This search asks at which strain along [0001] under uniaxial stress the uniaxial stress of CoNiSi4 (R-3m) reaches 4.410 GPa, within 0.400 GPa. PBEsol calculations in VASP 6.6.1 answer it. A run is possible at -1.5, -0.75, +0.75 and +1.5 %, and at no setting in between or beyond.

Starting at -1.5 %, the calculation gives -4.414 GPa. The value so far is too low. Since more stretching needs more tensile stress, the search moves to +0.75 %, which gives 2.171 GPa.

A linear estimate from the last two runs puts the target near +1.52 %. We run at +1.5 %, the closest setting available, and obtain 4.234 GPa. The target, 4.410 GPa, is reached within the tolerance, and the search stops.

The table below gives each run in the sequence in which it took place.

| strain (%) | uniaxial stress (GPa) |
|---|---|
| -1.5 | -4.414 |
| 0.75 | 2.171 |
| 1.5 | 4.234 |